Task: find the biaxial strain in the (001) plane at which the density of CoNi6PtSi8 (Pm) reaches 7.14 g/cm³ within 0.01 g/cm³, using r2SCAN calculations in VASP. Runs can be made at -3, -2, -1 and 0 % only.

Start at 0 %, which gives 7.03 g/cm³. The value is too low. Since stretching a crystal usually lowers its density, the next setting is -2 %, which gives 7.16 g/cm³.

Between -2 % and 0 % the target is crossed. At -1 %: 7.10 g/cm³. The target 7.14 g/cm³ lies between the results for -2 % and -1 %, but neither is within the tolerance. Closest is -2 %, with 7.16 g/cm³. A straight line between the two reaches the target at about -1.7 %.